Adjusting share of V replaced by Ti to reach a target mean nearest-neighbour distance for VO2 (C2/m)

The aim here is to find the share of V replaced by Ti for which VO2 (C2/m) has a mean nearest-neighbour distance of 1.816 Å, to within 0.002 Å. Calculations were carried out with the unnamed code at the PBE level. Runs are available at 0, 25, 50, 75 and 100 % and at no other settings.

Starting at 100 %, we obtain 1.861 Å. Since the first run was made at an extreme setting and the value obtained was too high, the remaining settings all lie on one side. Of these, 75 % is the next, and it gives 1.846 Å.

A straight line through the last two runs reaches the target at about 25 %. The nearest available setting is 25 %, which gives 1.823 Å. The last two values, joined by a straight line, point to about 10 %. Since 0 % is the closest available setting, it was used next and gives 1.811 Å. No available setting meets the tolerance. The target, 1.816 Å, lies between the results for the neighbouring settings 0 % and 25 %, of which 0 % comes closer, at 1.811 Å. Interpolating linearly between them places the target at approximately 10 %.